Finding the pressure at which Be (hcp) reaches a target volume per atom

Target: a volume per atom of 7.641 Å³ for Be (hcp), within 0.020 Å³. Setting to vary: pressure. Each value is calculated with MACE-MPA-0 in MACE. Only 0, 2.5, 5 and 10 GPa can be used as settings.

The first run is at 10 GPa. It gives 7.358 Å³. So far the value is too low. Physics helps here: pressure lowers the volume per atom. The next run therefore uses 5 GPa and gives 7.550 Å³.

A straight line through the last two runs reaches the target at about 2.6 GPa. The nearest available setting is 2.5 GPa. It gives 7.651 Å³. This meets the target of 7.641 Å³. The search took three runs.